Finding the strain along [0001] under uniaxial stress at which ZnS (wurtzite) reaches a set phonon-limited electron mobility at 300 K across the stress

The task is to find the strain along [0001] under uniaxial stress at which ZnS (wurtzite) has a phonon-limited electron mobility at 300 K across the stress of 421.2 cm²/(V s), within 1.0 cm²/(V s). The runs use PBEsol in Quantum ESPRESSO 7.5. Mobilities combine HSE06 bands (VASP) with GGA electron–phonon couplings (Quantum ESPRESSO). Runs can be done only at 0, +0.8, +1.6 and +2.4 %.

Run one is made at +1.6 % and gives 434.6 cm²/(V s). Too high so far. A second run at +0.8 %, needed to see the direction, gives 443.2 cm²/(V s). Drawing a straight line through the last two results puts the target at about +2.85 %, so +2.4 % is run next and gives 421.3 cm²/(V s). This is within the tolerance, so the search ends here.